I sought the biaxial strain in the (001) plane at which the density of SiSn3C4 (P-43m) comes to 5.95 g/cm³ with a tolerance of 0.02 g/cm³, running PBE calculations in VASP at several settings. Calculations are available only at the following settings: -2.4, -1.2, 0, +1.2 and +2.4 %.

The first run, at 0 %, gives 6.09 g/cm³. The search has so far produced a value that is too high. As stretching a crystal usually lowers its density, the setting to try next is +2.4 %. Its result is 5.94 g/cm³. This lies within the tolerance of the target, so I end the search here, after two runs.